Matching a wanted formation energy within a set of crystals that contain aluminium

Among 9 crystals that contain aluminium, we look for one with a formation energy of -1.06 eV/atom, to within 0.04 eV/atom. Calculations use LDA in VASP, one candidate per run.

From earlier calculations, the volume per atom of each candidate is already known:

```
candidate       structure  volume per atom (Å³)
Al2In2SbAs3          Pmm2                26.273
Al2GaAg3Se6            C2                23.483
ZnAlGaS4              I-4                19.758
Al2BiAs              P3m1                26.622
Al2Ga3BN6              Cm                 9.888
AlIn2As3             P3m1                25.732
AlIn3Sb3N             R3m                26.375
MgAl4CdO8           F-43m                 9.819
NaAlGe       half-Heusler                20.305
```

Among crystals that contain aluminium, a larger volume per atom has mostly gone with a higher formation energy in earlier results, and this guides which candidate we try.

For AlIn3Sb3N, the first crystal calculated, the formation energy is -0.01 eV/atom. That result is too high, so a crystal with a smaller volume per atom comes next: ZnAlGaS4, whose volume per atom is 19.758 Å³. It gives -0.97 eV/atom. The value is above the target. A smaller volume per atom is therefore sought, and Al2Ga3BN6 (9.888 Å³) is calculated next, giving -1.08 eV/atom. This crystal meets the target, and the search ends after three runs.